We look among 10 films with (110) faces for an electron affinity of 1.6 eV within 0.1 eV, calculating one candidate after another with HSEsol in VASP. Each structure was first relaxed with PBEsol.

Each candidate's band gap, taken from earlier calculations, is listed below.

<table>
<tr><th>candidate</th><th>crystal structure</th><th>film</th><th>band gap (eV)</th></tr>
<tr><td>Ga2BiAs(110)</td><td>–</td><td>9 Å, As at the surface</td><td>0.44</td></tr>
<tr><td>CdGeAs2(110)</td><td>–</td><td>8 Å, As at the surface</td><td>1.14</td></tr>
<tr><td>AlSb(110)</td><td>zinc blende</td><td>17.5 Å</td><td>1.23</td></tr>
<tr><td>NaCl(110)</td><td>rock salt</td><td>15.8 Å</td><td>5.66</td></tr>
<tr><td>MgSiAs2(110)</td><td>I-42d</td><td>6.3 Å</td><td>0.92</td></tr>
<tr><td>AgBr(110)</td><td>–</td><td>14 Å, Ag at the surface</td><td>1.92</td></tr>
<tr><td>Pb2SeS(110)</td><td>P4/mmm</td><td>12.0 Å</td><td>1.38</td></tr>
<tr><td>ZnSe(110)</td><td>zinc blende</td><td>10.0 Å</td><td>2.83</td></tr>
<tr><td>Hg2TeSe(110)</td><td>Pmc2_1</td><td>3.9 Å</td><td>1.56</td></tr>
<tr><td>TiO2(110)</td><td>I4_1/amd</td><td>6.7 Å</td><td>3.68</td></tr>
</table>

Guide: for films with (110) faces, earlier results show a smaller electron affinity mostly where the band gap is larger.

1. Start with TiO2(110): 3.9 eV.
2. Above the target, so a larger band gap is needed: NaCl(110), at 5.66 eV, gives 1.6 eV.

This crystal is therefore the answer, found after two runs.